## Tuning the electronic permittivity of SnF2 (P4_12_12) through the share of Sn replaced by Ge

We look for the share of Sn replaced by Ge that brings the electronic permittivity of SnF2 (P4_12_12) to 3.20, with a tolerance of 0.02. The calculations use PBE as implemented in the unnamed plane-wave code. The choice is restricted to the settings 0, 25, 50, 75 and 100 %, since runs are possible at these values only.

The search begins at 75 %, with a result of 2.89.

Since the result is too low and the direction is not yet known, a second run at 50 % is needed. It yields 3.01.

A linear estimate from the last two results puts the target near 10 %. We therefore run at 0 %, the closest available setting, and obtain 3.21.

This run meets the target. At 0 % we obtain 3.21, and the search ends after three runs.